At which thickness of a film with (110) faces does the band gap of AgGaS2 (I-42d) reach 2.45 eV, within 0.04 eV? Calculations with PBE in ABINIT 10.8.3 are used to find out. Calculations are available only at 4.1, 6.1, 8.2 and 10.2 Å.

Starting at 10.2 Å, the calculation returns 1.57 eV. A value too low at the extreme setting leaves settings on one side only. Of these, 8.2 Å comes next. Its result is 1.63 eV.

Since the last change fell short of the target, the search goes further, to 4.1 Å. It yields 2.44 eV. The target was 2.45 eV. This result is within the tolerance, so no further run is needed.